The aim here is to find the biaxial strain in the (100) plane at which Zn5TeSe4 (I-4m2) has an in-plane stress of 1.002 GPa, within 0.200 GPa. The in-plane stress was calculated with SevenNet-0 in SevenNet 0.13.0. Only the settings -2, -1, +1 and +2 % are accessible in these calculations.

Starting at -2 %, we obtain -1.888 GPa. Our value is too low. We know that more stretching needs more tensile stress, so the next setting to try is -1 %, and it yields -0.936 GPa.

A straight line through the last two runs reaches the target at about +1.0 %. The nearest available setting is +1 %, which gives 0.900 GPa. With this, the target of 1.002 GPa is met within the tolerance, and the search is finished after three runs.